Matching a target minimum direct gap within a set of crystals that contain oxygen

A search is made among 12 crystals that contain oxygen for a minimum direct gap of 1.545 eV, within 0.100 eV. One candidate at a time is calculated, with r2SCAN in VASP 6.6.1. Earlier calculations give the following values of formation energy for the candidates.

```
candidate   structure  formation energy (eV/atom)
RbBiO2           R-3m                      -1.363
Ag2SO4           Fddd                      -1.022
La2Ti2O7        Fd-3m                      -3.642
LaScTiSnO6      F-43m                      -3.092
In2Pb2O5         Ima2                      -1.458
Sr2TaInO6      P2_1/c                      -3.007
KLaHf2O6       P4/mmm                      -3.649
ZrSiO4           R-3m                      -2.646
Ca3ZnO4          Imm2                      -2.690
LaGaAu2O4        C2/m                      -1.747
Sc4TeSeO4        Cmmm                      -3.100
Ti2SiPbO6        P4mm                      -2.486
```

Earlier results for crystals that contain oxygen show that those with a higher formation energy mostly have a smaller minimum direct gap. This was used to guide the choice.

For ZrSiO4, taken first, the minimum direct gap is 1.931 eV. The value lies above the target. A higher formation energy is therefore sought, and LaGaAu2O4, at -1.747 eV/atom, gives 1.490 eV. The crystal sought has been found.